The lattice parameter a of KSbF6 (P4_2/mcm) should come to 4.98 Å, within 0.02 Å. I search over the pressure, with PET-OMat-S in UPET 0.3.1. I have no settings other than 0, 2.5, 5 and 10 GPa to work with.

The first run, at 0 GPa, gives 5.32 Å. The value so far is too high. Since pressure usually shortens the lattice parameters, I moved to 2.5 GPa, which gave 5.17 Å. The last two points, joined by a straight line, put the target near 5.7 GPa. Closest available: 5 GPa. It gives 5.08 Å. From a straight line through the last two runs: about 7.8 GPa. Next run at 10 GPa, the closest I can use. Result: 4.98 Å. That meets the target of 4.98 Å, and I end the search.